The candidates are 12 crystals of space group Pmc2_1, and the target is a transverse speed of sound of 3.079 km/s, within 0.060 km/s. Calculations with MACE-MPA-0 in MACE treat them one at a time.

The table below lists the volume per atom of every candidate, taken from earlier calculations.

| candidate | volume per atom (Å³) |
|---|---|
| Zn2AgBiO4 | 14.169 |
| CoIrSi2 | 13.020 |
| Ni2SiGe | 12.867 |
| TaInSeS | 23.084 |
| ZrNbO4 | 11.666 |
| ZrGeO4 | 12.087 |
| ScNbO4 | 11.452 |
| Pd2SiGe | 15.522 |
| AlCdNO | 13.074 |
| Pt2SiGe | 15.963 |
| PdPtSiGe | 15.781 |
| VPt2Si3 | 14.472 |

Within crystals of space group Pmc2_1, those with a larger volume per atom have mostly shown a lower transverse speed of sound in earlier results, and the selection follows this rule.

The first candidate is TaInSeS, with a transverse speed of sound of 1.685 km/s.

With the result below the target, the search moves to a smaller volume per atom and takes PdPtSiGe (15.781 Å³), which gives 2.173 km/s.

Since the result falls short of the target, the next choice is ZrNbO4, whose volume per atom of 11.666 Å³ is smaller. It yields 3.172 km/s.

From a linear estimate, the target should correspond to a volume per atom of about 12.049 Å³. Next is ZrGeO4, whose volume per atom of 12.087 Å³ is nearest to that, giving 3.101 km/s.

With this result the crystal sought is found, and no further candidates are examined.